### On the substitution energy of selenium-doped crystals and the search for a target value

To identify which of 13 selenium-doped crystals has a substitution energy of 6.1 eV within 0.2 eV, we compute the substitution energy of individual candidates sequentially with SevenNet-l3i5+D3(BJ) in SevenNet 0.13.0. Previously calculated values of the change in volume per atom are available for all candidates and are reported in the table that follows.

| candidate | crystal structure | defect | change in volume (%) |
|---|---|---|---|
| Ca3GeO | Pm-3m | Se-doped, cell of 40 atoms | 5.2 |
| HfTiCl8 | P2 | Se-doped, cell of 30 atoms | −0.5 |
| GaN | zinc blende | Se-doped, cell of 32 atoms | 4.6 |
| GaAl3N4 | Pm-3m | Se-doped, cell of 32 atoms | 8.0 |
| Sb2Te2S | R3m | Se-doped, cell of 35 atoms | 0.7 |
| Cu3PS4 | Pmn2_1 | Se-doped, cell of 32 atoms | 1.1 |
| Li2CdSnS4 | Pmn2_1 | Se-doped, cell of 32 atoms | 0.9 |
| SrSiO3 | P-1 | Se-doped, cell of 30 atoms | 7.9 |
| Bi4Te3S3 | R3m | Se-doped, cell of 30 atoms | 0.7 |
| Ga4InN5 | I-4 | Se-doped, cell of 30 atoms | 4.8 |
| NaAgBr2 | R-3m | Se-doped, cell of 28 atoms | −0.8 |
| Ga4In3As2P5 | Cm | Se-doped, cell of 28 atoms | 0.7 |
| Li3Bi | P6_3/mmc | Se-doped, cell of 24 atoms | −1.8 |

Among selenium-doped crystals, previous calculations indicate that a larger change in volume per atom generally accompanies a higher substitution energy, and the selection is made accordingly.

1. We begin with Se-doped Ga4InN5, for which the substitution energy comes out as 1.4 eV.
2. With the result too low, Se-doped GaAl3N4 is selected for its larger change in volume per atom (8.0 %). Its calculated value is 6.0 eV.

This crystal is therefore the one sought, and the search ends after two runs.